The goal was to find, among 11 crystals that contain aluminium, a crystal with a formation energy of -1.09 eV/atom, give or take 0.09 eV/atom. Candidates were calculated one by one with r2SCAN in the unnamed plane-wave code. The mean nearest-neighbour distance of the candidates had been calculated before, and the values appear in the table below.

```
candidate,mean nearest-neighbour distance (Å)
Al5GaN6 (P31m),1.8921
ScAl2BiO6 (I-42m),1.9650
Sc2AlIn2N5 (R-3m),2.2233
Al5AsP3N (Imm2),2.2601
Sr4Al2PN (Amm2),2.7621
AlGaAsP (I2_12_12_1),2.3921
NbAl5 (R-3c),2.7379
Sc2AlGa4InO12 (P1),1.8764
KAlGe (P4/nmm),2.8619
Ti2AlMo (P4/mmm),2.7297
TiAlCu (Imma),2.6065
```

This rule held for crystals that contain aluminium in earlier results: those with a larger mean nearest-neighbour distance mostly had a higher formation energy. It shaped the order of the search.

ScAl2BiO6 was calculated first. Its formation energy came to -2.79 eV/atom.

The result fell short, so a crystal with a larger mean nearest-neighbour distance came next. TiAlCu, at 2.6065 Å, gave -0.40 eV/atom.

According to a linear estimate, the target corresponded to a mean nearest-neighbour distance of about 2.4213 Å. The best match left was AlGaAsP, at 2.3921 Å, giving -0.59 eV/atom.

The value was too high, pointing to a smaller mean nearest-neighbour distance. The next candidate, Sc2AlIn2N5 with 2.2233 Å, gave -1.05 eV/atom.

That was close enough to -1.09 eV/atom, so this crystal was the one the search had been looking for. It took four runs.